Exercise: screening crystals that contain molybdenum for a target volume per atom

Exercise: search 8 crystals that contain molybdenum for a volume per atom of 12.70 Å³. The tolerance is 0.20 Å³. We calculate one candidate at a time with PBEsol in Quantum ESPRESSO 7.5.

The table below gives the known mean atomic mass of every candidate.

| candidate | mean atomic mass (u) |
|---|---|
| WMo2N3 (P-3m1) | 70 |
| MoB2 (P6/mmm) | 39 |
| MoO2 (fluorite) | 43 |
| WMo5 (P4/mmm) | 111 |
| WMoN2 (Imm2) | 77 |
| CoCuMo2 (P4/mmm) | 79 |
| TiMoGe (P-62m) | 72 |
| TaWMo2C4 (P3m1) | 76 |

We can use a trend found in earlier results for crystals that contain molybdenum. In these crystals, the volume per atom is mostly larger where the mean atomic mass is higher. That guides our choice.

Step 1: calculate WMoN2. The result is 9.98 Å³. Too low. Next comes WMo5, with a higher mean atomic mass of 111 u. It yields 15.35 Å³. The last result lies above the target. We pick CoCuMo2, since its mean atomic mass of 79 u is lower. Its result is 12.91 Å³. Step one is to fix the range. By the search rule and the results so far, the mean atomic mass of the wanted crystal lies between 77 u and 79 u. Step two is to compare the untried candidates with this range. No candidate falls within it. The closest result stays with CoCuMo2, at 12.91 Å³.